The task is to find the biaxial strain in the (110) plane at which BAs (zinc blende) has a phonon-limited hole mobility at 300 K normal to the strained plane of 7282.4 cm²/(V s), to within 300.0 cm²/(V s). Calculations with PBEsol, run in Quantum ESPRESSO, are used for this. The mobility also draws on other calculations: HSE06 bands from VASP, and GGA electron–phonon couplings from Quantum ESPRESSO. The setting can take only the values -1.2, 0, +1.2 and +2.4 %, and each run uses one of these.

A first calculation at −1.2 % gives 2031.1 cm²/(V s).
Since the first run sat at the end of the available range and fell short of the target, the remaining candidates all lie on one side. +1.2 % is taken next and yields 7173.8 cm²/(V s).
This agrees with the target of 7282.4 cm²/(V s) to within the tolerance, which ends the search after two runs.